This section looks for the uniaxial strain along z at which WSe2 (P6_3/mmc) has a volume per atom of 19.37 Å³. A deviation of 0.03 Å³ is allowed. The calculations use PBE+D3(BJ) in the unnamed plane-wave code. The calculations can only be done at -3, -2.4, -1.8, -1.2, -0.6 and 0 %.

At −1.2 %, the first run gives 19.61 Å³. So far the result is too high. Since stretching a crystal usually gives it more volume, the next setting should be −2.4 %. The run with −2.4 % gives 19.37 Å³. This result is within the tolerance of the target. The search ends here.